We searched 12 crystals of two elements for one with a Young's modulus of 22.19 GPa (within 4.00 GPa). Candidates were calculated one after another with PBE in VASP. The mean nearest-neighbour distance of each candidate was already known from earlier calculations and is listed below.

```
candidate,mean nearest-neighbour distance (Å)
AuBi2 (fluorite),3.07
SiO2 (C2),1.63
CdTe (wurtzite),2.87
ZrW (Cmmm),2.89
Zn2Pt (antifluorite),2.59
MgS (rock salt),2.61
SiC (P6_3mc),1.89
PbF2 (fluorite),2.60
CoF2 (P4_2/mnm),2.03
CuHg (CsCl type),2.80
GeSn (Pmma),2.64
SrCl2 (Pnnm),2.92
```

Earlier results had shown that, for crystals of two elements, the mean nearest-neighbour distance and Young's modulus mostly move in opposite directions, a larger mean nearest-neighbour distance going with a lower Young's modulus. This informed the choice.

For MgS, the first candidate, the result was 127.15 GPa. The value was above the target. We moved to a larger mean nearest-neighbour distance and took AuBi2 (3.07 Å), which gave 18.89 GPa. This crystal met 22.19 GPa, which ended the search after two runs.